Locating a chosen elastic constant C44 among crystals that contain selenium

Which of 11 crystals that contain selenium has an elastic constant C44 of 5.94 GPa, within 1.00 GPa? To find out, the elastic constant C44 is calculated with PET-MAD-S 1.6 in UPET 0.3.1 for one candidate at a time. Values of the volume per atom, known from earlier calculations, are available for all candidates and are gathered below.

| candidate | structure | volume per atom (Å³) |
|---|---|---|
| Mg5HgTe4Se2 | P3m1 | 31.5 |
| GaCuSe2 | P-4m2 | 21.8 |
| LiZnPSe4 | I-4 | 25.0 |
| CdSe | wurtzite | 28.8 |
| Zn5HgTe5Se | P3m1 | 28.6 |
| TlBiTeSe | R3m | 33.0 |
| NaNbSeS | P-6m2 | 19.1 |
| Cu6TeSeS4 | P3m1 | 18.8 |
| Mg2SeS | P3m1 | 24.5 |
| CdSnTeSe | P3m1 | 34.2 |
| Cs4SeS4 | P-43m | 37.8 |

Earlier results for crystals that contain selenium show that those with a larger volume per atom mostly have a lower elastic constant C44. This trend guides the choice of candidates.

Calculated first, Zn5HgTe5Se has an elastic constant C44 of 18.95 GPa. The result lies above the target. The next candidate therefore has a larger volume per atom, namely Cs4SeS4 at 37.8 Å³, and gives 6.53 GPa. Since this falls within the tolerance, the search is complete and this crystal is the answer.